Aim: to find the strain along [110] under uniaxial stress at which the transverse strain of CaO (rock salt) reaches −0.18 %, within 0.03 %. Method: rev-vdW-DF2 calculations in CP2K. No setting other than -1.6, -0.8, +0.8 and +1.6 % can be used in the runs.

At +1.6 % the first result is −0.33 %.
The current result is too low. It is known that a crystal that is stretched in one direction usually shrinks across it, so the search moves to +0.8 %, where the value is −0.17 %.
That lies within the tolerance, and no further runs are needed.
Interpolation between runs: exactly −0.18 % at about +0.850 %.